## Finding the thickness of a film with (11-20) faces at which CdTe (wurtzite) reaches a given ionisation energy

Using revPBE+D3(BJ) in CP2K 2026.2, we search for the thickness of a film with (11-20) faces at which the ionisation energy of CdTe (wurtzite) lies within 0.01 eV of 4.94 eV. The calculations were done on structures relaxed beforehand with a separate method, PBE. We are restricted to the settings 7, 9.3, 11.7 and 14 Å, and no other runs can be performed.

The first run, at 7 Å, gives 5.07 eV. The first run sat at the very edge of the available settings, and its value came out too high. That leaves only one direction in which to move, so the next run uses 9.3 Å. The result is 5.00 eV. The value moved the right way, though not far enough. A run further on, at 11.7 Å, gives 4.94 eV. That is close enough to 4.94 eV to meet the tolerance, and the search is therefore finished.